Screening crystals that contain tellurium for a target effective electron mass

Calculations with GPAW 26.7.0 at the GLLB-SC level were carried out candidate by candidate to find which of 11 crystals that contain tellurium has an effective electron mass of 0.102 mₑ within 0.010 mₑ. All calculations were carried out on structures that had been relaxed beforehand using r2SCAN. For each candidate, the table below gives the band gap obtained in earlier calculations.

```
candidate     structure  band gap (eV)
Cs2Te3           Cmc2_1           1.33
Mg2TeS           P4/mmm           2.66
PbTe          rock salt           1.51
PbTe           P6_3/mmc           2.02
MgTe2              Pa-3           1.98
CdPbTe2            P3m1           1.63
ZnCd3TeSe2S          Pm           1.06
CdTe           wurtzite           1.38
Sn2TeS3              C2           2.81
AlInHgTe2S2          C2           1.58
Zn2Cd2TeSe2S       Pmm2           1.35
```

In earlier results for crystals that contain tellurium, crystals with a larger band gap mostly had a larger effective electron mass as well, which guides the selection here.

A first calculation for AlInHgTe2S2 gives 0.182 mₑ. Being too high, this led us to a candidate with a smaller band gap, namely Cs2Te3 (1.33 eV), for which the calculation gives 0.426 mₑ. The result for Cs2Te3 runs counter to the rule of thumb and lies further from the target, so the band gap does not settle the matter by itself. With the result above the target, we turned to ZnCd3TeSe2S, whose band gap of 1.06 eV is smaller, and found 0.104 mₑ. With this result, the search has found the crystal it was looking for, after three runs.